The target is a band gap of 1.25 eV for GeSnSe2 (single layer), with a tolerance of 0.02 eV. The setting varied is the biaxial strain in its plane. Each run uses PBE in FLEUR. The atomic positions and cell shapes were taken from a prior PBEsol relaxation. Runs were possible only at the settings 0, +1, +2 and +4 %.

We begin at +2 %. The result is 1.11 eV.

The value falls short of the target. A second run at 0 % is needed to find the direction. It yields 0.86 eV.

The last two runs suggest, on a straight line, a setting of about +3.1 %. The closest available choice is +4 %, which gives 1.25 eV.

The tolerance is met, and the search stops after three runs.